The aim here is to find the biaxial strain in the (001) plane at which the Fermi velocity of MnB (Cmcm) comes to 3.624 ×10⁵ m/s, within 0.010 ×10⁵ m/s. Each step is an r2SCAN calculation run in VASP 6.6.1. Since calculations could be done at 0, +1, +2 and +3 % only, the question must be answered among these values.

We begin at 0 % and obtain 3.365 ×10⁵ m/s.

+1 % comes next, because the first run sat at an extreme of the range and fell short. It gives 3.409 ×10⁵ m/s.

We are closer but not there yet. Going further, to +2 %, yields 3.485 ×10⁵ m/s.

A linear estimate based on the last two results gives about +3.8 %. The closest setting available is +3 %, and there the result is 3.630 ×10⁵ m/s.

That is close enough to 3.624 ×10⁵ m/s, and the search stops after four runs.